# The biaxial strain in the (010) plane at which YSc2Ga3N6 (C2) reaches a target band gap

For YSc2Ga3N6 (C2), we search for the biaxial strain in the (010) plane that gives a band gap of 1.39 eV, within 0.01 eV, using PBEsol as implemented in Quantum ESPRESSO 7.5. We compute this quantity only at 0, +0.5, +1 and +1.5 %.

The search begins at 0 %, which yields 1.37 eV. The search starts at one end of the range, where the value turns out too low. The remaining settings all lie on one side, and the run with +1 % returns 1.43 eV. From a linear estimate, the target lies at about +0.33 %. The nearest setting we can use is +0.5 %, and it yields 1.40 eV. This result lies within the tolerance, and the search ends.